Question: what pressure gives LaIrGe3 (I4mm) a lattice parameter a of 4.399 Å, within 0.004 Å? The runs below use PBE as implemented in the unnamed code. I can run calculations only at the following settings: 0, 2, 4 and 6 GPa.

I start at 0 GPa and obtain 4.474 Å.

My current result is too high, and pressure usually shortens the lattice parameters. I therefore chose 2 GPa and obtained 4.446 Å.

A straight line through the last two runs reaches the target at about 5.4 GPa. The nearest available setting is 6 GPa, which gives 4.397 Å.

The value is close enough to 4.399 Å, so I end the search after three runs.